The target is a bulk modulus of 217.45 GPa, within 7.00 GPa, among 14 crystals of two elements. Each candidate is calculated in turn with MACE-MPA-0, using MACE.

Each candidate's volume per atom, taken from earlier calculations, is shown in the following table.

| candidate | structure | volume per atom (Å³) |
|---|---|---|
| SiO2 | I-42d | 15.796 |
| AuSn3 | Cu3Au type | 25.015 |
| CoRu | P2/m | 12.498 |
| LaSb | rock salt | 35.346 |
| TiNi2 | cubic Laves | 12.674 |
| ErAl2 | cubic Laves | 20.040 |
| Ni3Pd | R-3m | 12.220 |
| AsTe | rock salt | 25.855 |
| Al2Co | P4/mmm | 14.749 |
| MoO2 | P4_2/mnm | 12.198 |
| SiGe | Cm | 21.740 |
| Zr8O13 | R-3 | 14.560 |
| NiSi2 | fluorite | 13.468 |
| MnCu3 | Pmmm | 12.609 |

Within crystals of two elements, earlier results link a larger volume per atom to a lower bulk modulus in most cases, which guides the choice of candidates. A first calculation, for Zr8O13, yields 149.90 GPa. Since the result falls short of the target, MoO2 follows, its volume per atom being smaller at 12.198 Å³. The result is 219.61 GPa. The search ends here, since this crystal meets the target of 217.45 GPa.